## Biaxial strain in the (0001) plane as a route to a target band gap in LiCoO2 (R-3m)

Calculations with PBE in the unnamed code serve to find the biaxial strain in the (0001) plane that brings the band gap of LiCoO2 (R-3m) to 0.96 eV, to within 0.01 eV. Calculations are available only at 0, +1, +2 and +3 %, so the answer must be chosen from these settings.

The search begins at 0 % with a value of 1.04 eV. A value above the target at the extreme first setting leaves only the settings on one side. Of these, +1 % comes next and yields 1.00 eV. A linear estimate places the target at about +2.0 %. At +2 %, the nearest available setting, the result is 0.96 eV. This agrees with the target of 0.96 eV within the tolerance, so the search ends after three runs.